Finding a crystal with a set effective hole mass among single layers

This search asks which of 10 single layers has an effective hole mass of 2.300 mₑ, within 0.080 mₑ. We calculate the effective hole mass with SCAN in VASP, one candidate at a time. We take the crystal structures from relaxations carried out with r2SCAN+D3(BJ).

Each candidate already has a minimum direct gap from earlier calculations. The table collects these values.

| candidate | minimum direct gap (eV) |
|---|---|
| HgPbTe2 | 0.44 |
| CdMoTeO6 | 3.62 |
| GeSn2Se6 | 0.62 |
| BiSb3Te2Se4 | 1.14 |
| HfPt2S6 | 1.89 |
| WS2 | 1.93 |
| W2MoS6 | 1.80 |
| ZrHf2TiBr4N4 | 1.76 |
| Bi2Sb2Te5S | 1.05 |
| ZnCdBr2Cl2 | 4.24 |

Earlier results for single layers show that those with a larger minimum direct gap mostly have a larger effective hole mass. This guides the choice among the candidates. BiSb3Te2Se4 comes first and gives an effective hole mass of 0.703 mₑ. To raise the value, the next candidate is CdMoTeO6, with a larger minimum direct gap of 3.62 eV. It gives 3.714 mₑ. That is too high, so the next candidate has a smaller minimum direct gap: HfPt2S6, at 1.89 eV. It gives 2.256 mₑ. With this result inside the tolerance, the search is complete.